At what shear strain between [110] and [001] does the minimum direct gap of ZnTe (zinc blende) reach 1.01 eV, to within 0.01 eV? We answer this with calculations using WC in PySCF. Each crystal structure was first relaxed with r2SCAN, and the calculations were then performed on the relaxed structures. Calculations can only be run at the following settings: 0, +1.5, +3 and +4.5 %.

The first calculation is made at 0 % and gives 1.16 eV. At the extreme setting the value is too high. With no setting further out to try, the search has to continue on the opposite side, and +1.5 % is the next candidate. Its result is 1.11 eV.

From a straight line through the two most recent points, the target lies near +4.5 %. At +4.5 %, the nearest available setting, the result is 1.01 eV. This result is close enough to the target, so no further runs are needed.